### Search over biaxial strain in its plane for a set band gap in GeP (single layer)

For GeP (single layer), the question is which biaxial strain in its plane gives a band gap of 1.946 eV, to within 0.008 eV. It is answered with r2SCAN calculations in VASP. No settings other than -1, -0.5, 0, +0.5 and +1 % are available for calculation.

A first run at −1 % yields 1.999 eV.
An extreme setting was tried first and gave too high a value. The remaining options all lie on one side, so 0 % comes next: 1.951 eV.
This is within the tolerance, so the search ends.